### Crystals of space group C2: selection by band gap

This section searches 12 crystals of space group C2 for one with a band gap of 3.85 eV to within 0.20 eV, calculating the band gap of each candidate in turn with rSCAN in VASP. Lattice parameters and atomic positions come from an earlier relaxation with PBEsol. For all candidates the mean atomic mass is available in advance, as listed below.

| candidate | mean atomic mass (u) |
|---|---|
| LuSbP | 109.23 |
| Ga2Ag2Se3S | 78.02 |
| Nb2WCN2 | 68.28 |
| In5Sb2As3 | 104.24 |
| SiO2 | 20.03 |
| SiGeO4 | 27.45 |
| Si4GeSnO12 | 27.54 |
| CaMgZn2Sn2Se8 | 76.02 |
| Si2SnO6 | 30.10 |
| NiCu | 61.12 |
| ZrSi2O6 | 27.04 |
| Ga2In4Sb3P3 | 88.08 |

Earlier results for crystals of space group C2 show that those with a higher mean atomic mass mostly have a smaller band gap. This guides the choice of candidates. The first candidate is LuSbP. Its band gap comes out as 0.00 eV. Below target, so the next choice is NiCu, with a lower mean atomic mass of 61.12 u. It yields 0.00 eV. Too low. Moving to a lower mean atomic mass, SiO2 (20.03 u) is calculated next and gives 6.37 eV. Linear estimate from the last two points: target at a mean atomic mass of about 36.29 u. Closest remaining candidate: Si2SnO6, at 30.10 u. Result: 3.99 eV. With a deviation from 3.85 eV inside the tolerance, this crystal is the one sought.